Which of the crystals of space group Imm2 meets a set transverse speed of sound

The goal is a transverse speed of sound of 2.32 km/s, within 0.07 km/s, among 12 crystals of space group Imm2. Each candidate is calculated in turn, using PET-OMAD-S in UPET 0.3.1. For each candidate, the volume per atom from earlier calculations is as follows.

| candidate | volume per atom (Å³) |
|---|---|
| Sc2GeSeS3 | 20.60 |
| Ga2In3As4P | 25.39 |
| BaSrLi2P2 | 23.23 |
| Al2GaP2N | 16.71 |
| Al3As2P | 22.03 |
| LiIn2BiSeS | 28.13 |
| Ti2Ta2NbC5 | 10.56 |
| Al2GaAs2N | 18.10 |
| Zn5TeSe4 | 23.43 |
| Zn5TeSe3S | 22.77 |
| Al2GaSb2N | 21.36 |
| Si3GeC2 | 13.07 |

The choice is guided by earlier results for crystals of space group Imm2: where the volume per atom is larger, the transverse speed of sound is mostly lower.

For Al2GaP2N, the first candidate, the result is 4.06 km/s.

With the result too high, we turn to Ga2In3As4P, which has a larger volume per atom (25.39 Å³). Result: 2.33 km/s.

With this result, the crystal that was looked for is found after two runs.